Target: longitudinal speed of sound of 3.7 km/s, within 0.2 km/s, among 14 crystals of three elements. Method MACE-MPA-0, program MACE, one candidate per run. Known mean atomic masses of the candidates:

```
candidate         mean atomic mass (u)
Ti2CoCu (P4/mmm)                 54.55
MgNb2S4 (Pnnm)                   48.34
CuPdSn2 (P-3m1)                 101.85
NiIrSi4 (P4/mmm)                 60.54
Ge3N2O3 (Cmc2_1)                 36.74
Co2PdB (Pnma)                    58.77
BaMg2P2 (P-3m1)                  49.58
KAl9Co2 (P6/mmm)                 33.32
SiGe3O8 (P2/m)                   31.16
AlCuAg2 (P3m1)                   76.57
MnZn5O6 (Cm)                     39.82
YSc4N5 (C2/m)                    33.88
TaIrO4 (P2_1/c)                  72.86
Y5GaN6 (P-6m2)                   49.86
```

For crystals of three elements, a higher mean atomic mass has mostly been found together with a lower longitudinal speed of sound in earlier results. The next candidate was selected on this basis. First run, BaMg2P2: longitudinal speed of sound 5.8 km/s. This is too high, so a crystal with a higher mean atomic mass is taken next: AlCuAg2, with 76.57 u. It gives 4.1 km/s. To bring the value down, CuPdSn2 is calculated (mean atomic mass 101.85 u, higher): 3.6 km/s. With this result the search ends, since this crystal is the one being looked for.